# Tuning the volume per atom of CoSi2 (fluorite) through the pressure

We searched for the pressure that gave CoSi2 (fluorite) a volume per atom of 12.518 Å³, within 0.050 Å³. The calculations used r2SCAN in the unnamed plane-wave code. We could run the calculations at 0, 5, 10, 15 and 20 GPa and at no other settings.

The search began at 5 GPa, which gave 12.214 Å³.

The current value was too low. The next step followed from the fact that pressure lowers the volume per atom. We chose 0 GPa. It gave 12.511 Å³. The target was 12.518 Å³, and this result fell within the tolerance. The search ended.